A search of crystals that contain tungsten for a prescribed density

Calculations with PBE in VASP are made, one candidate after another, to find which of 12 crystals that contain tungsten reaches a density of 7.62 g/cm³ within 0.30 g/cm³. Known in advance for all candidates is the mean atomic mass, as listed here:

```
candidate  structure  mean atomic mass (u)
WTeSe6           R-3                 98.16
HfW5Si9         Fmm2                 90.03
NbW2MoSi8       P2/m                 65.10
WMo7            P2/m                106.94
TiWSi4          C2/m                 57.34
WMoSb2         P-3m1                130.83
WSnO5           Pmm2                 54.65
Hf2AlW2C3      P-3m1                 98.46
HfV2WO8         Pmmm                 49.35
HfWO5           I4mm                 63.19
Ta4VWC6         P3m1                 85.89
W2Mo           P-3m1                154.54
```

The selection is guided by a trend found earlier for crystals that contain tungsten: those with a higher mean atomic mass tend to have a higher density. For Ta4VWC6, the first candidate, the calculation yields 13.25 g/cm³. The value lies above the target. The search therefore turns to HfV2WO8, whose mean atomic mass of 49.35 u is lower, and obtains 7.26 g/cm³. On a linear estimate from the two most recent results, the target corresponds to a mean atomic mass near 51.55 u. The closest remaining candidate is WSnO5, at 54.65 u. Its result is 6.79 g/cm³. The calculation for WSnO5 does not follow the rule of thumb, as the result moves away from the target. Other factors besides the mean atomic mass are evidently involved, and further candidates are considered. A higher mean atomic mass is called for, as the last value was too low. For HfWO5, with a mean atomic mass of 63.19 u, the calculation gives 5.36 g/cm³. The result for HfWO5 moved away from the target, contrary to the rule of thumb. The mean atomic mass is therefore not the only factor, and the search continues. As the result falls short of the target, the next candidate should have a higher mean atomic mass. NbW2MoSi8, with 65.10 u, gives 7.77 g/cm³. Its value lies within the tolerance, and this crystal is accordingly the one that was sought. The search required five runs.